The aim is to find, among 9 crystals of four elements, one with a longitudinal speed of sound of 5.6 km/s within 0.1 km/s. Candidates are calculated one at a time with AM05 in VASP.

Known values of the mean atomic mass for the candidates are as follows.

```
candidate           mean atomic mass (u)
Cs2YAgI6 (Fm-3m)                     122
Ba2TiSnO6 (Fm-3m)                     54
Ca3Ag3AsP2 (P-62m)                    65
GaInCu2O4 (P-3m1)                     47
Cs2YAgCl6 (Fm-3m)                     68
Mg2AlCuSe4 (I-42m)                    57
Cd2PbSe2S (P-3m1)                    104
Sr2TiPbO6 (P4/mmm)                    53
ScGaCu2O4 (P-3m1)                     38
```

Among crystals of four elements, a higher mean atomic mass has in earlier results mostly gone with a lower longitudinal speed of sound. The search makes use of this.

The first candidate is Cd2PbSe2S, whose longitudinal speed of sound comes out as 3.7 km/s. Since the result is too low, Cs2YAgCl6 is chosen next for its lower mean atomic mass of 68 u. The result is 3.1 km/s. Against the rule of thumb, Cs2YAgCl6 lies further from the target. Other factors besides the mean atomic mass evidently play a part, and the search goes on. Since the result is too low, ScGaCu2O4 is chosen next for its lower mean atomic mass of 38 u. The result is 6.4 km/s. A linear estimate places the target at a mean atomic mass of about 45 u. Among the remaining candidates, GaInCu2O4 is nearest with 47 u, and its result is 5.6 km/s. This crystal fulfils the requirement. No further candidates are examined.